I want the effective hole mass of Ga2In2Se3S (P3m1) to come to 0.27 mₑ, within 0.01 mₑ, and I search for the biaxial strain in the (0001) plane that achieves this with vdW-DF calculations in SIESTA 5.4.2. The crystal structures come from an earlier relaxation with PBE+D3(BJ). You can choose among -3, -2, -1 and 0 %, since these are the settings at which runs can be done.

At 0 %, the first result is 0.24 mₑ. Because the first setting was already the last one available in its direction, a value that is too low leaves me with one side to search. I pick -2 % and obtain 0.34 mₑ.

Drawing a straight line through the last two results, I expect the target near -0.6 %. I run the closest available setting, -1 %, and get 0.27 mₑ. That is within the tolerance, which ends the search.

The table below lists all the runs I have just described, in the order in which I made them.

| strain (%) | hole mass (mₑ) |
|---|---|
| 0 | 0.24 |
| -2 | 0.34 |
| -1 | 0.27 |